The goal is to find which of 8 crystals of space group I-42m has a minimum direct gap of 4.09 eV, within 0.09 eV. The minimum direct gap is calculated with PBE in GPAW 26.7.0, one candidate at a time.

For each candidate, the formation energy is already known from earlier work. The table shows these values.

| candidate | formation energy (eV/atom) |
|---|---|
| K3NbO8 | -1.418 |
| Cu2HgI4 | -0.357 |
| Zr3HfSe8 | -1.083 |
| GaHgSe2 | -0.258 |
| Li3PTe4 | -0.476 |
| CaTiAl2O6 | -2.778 |
| Zn2GeO4 | -1.501 |
| NaLaHf2O6 | -3.194 |

Among crystals of space group I-42m, a higher formation energy mostly goes with a smaller minimum direct gap. This is known from earlier results. It helps us choose the next candidate. The first crystal to be calculated is Zr3HfSe8. It gives 0.73 eV. The result falls short of the target. The next crystal needs a lower formation energy. CaTiAl2O6 fits this with -2.778 eV/atom. Its result is 1.60 eV. This is too low. The next choice is NaLaHf2O6, which has a lower formation energy of -3.194 eV/atom. Its result is 4.04 eV. The result lies within the tolerance. This crystal is the answer, found after three runs.